**The volume per atom of AlN (wurtzite) as a function of pressure**

At what pressure would the volume per atom of AlN (wurtzite) reach 10.49 Å³, within 0.02 Å³? Calculations with PBE in CP2K 2026.2 were used to find out. Only a fixed set of settings was available for the simulations: 0, 2, 4 and 8 GPa.

The initial run was made at 0 GPa and gave 10.60 Å³. With the current value too high, the search drew on a basic fact: pressure lowers the volume per atom. Following it, the next run was made at 4 GPa and gave 10.38 Å³. The last two runs, joined by a straight line, pointed to roughly 2.0 GPa. At 2 GPa, the closest setting on offer, the result was 10.49 Å³. That settled it. The result lay within the tolerance, and three runs had been enough.